The aim of this search is to find which of 12 crystals of space group Immm has a density of 8.2 g/cm³, within 0.3 g/cm³. The density is calculated with PBE in the unnamed plane-wave code for one candidate at a time.

Each candidate's mean atomic mass is known from the outset and is listed below.

```
candidate  mean atomic mass (u)
LiH2                        3.0
LiGeN                      31.2
Zr4Ag                      94.6
KBr                        59.5
Cr2MoGe6                   70.6
Cs2O2                      74.5
Mg                         24.3
Lu2AlSb2                  124.1
Hf2B2O                     78.9
GaInP2                     61.6
EuS3                       62.0
Tl                        204.4
```

Earlier results for crystals of space group Immm indicate that a higher mean atomic mass mostly goes together with a higher density. The choice of candidates was based on this.

The first candidate is LiH2, and its density comes out as 0.7 g/cm³.

Since the result lies below the target, the next candidate should have a higher mean atomic mass. This is Lu2AlSb2, with 124.1 u, and its calculation gives 8.3 g/cm³.

This crystal therefore meets the target of 8.2 g/cm³, and no further candidates need to be examined.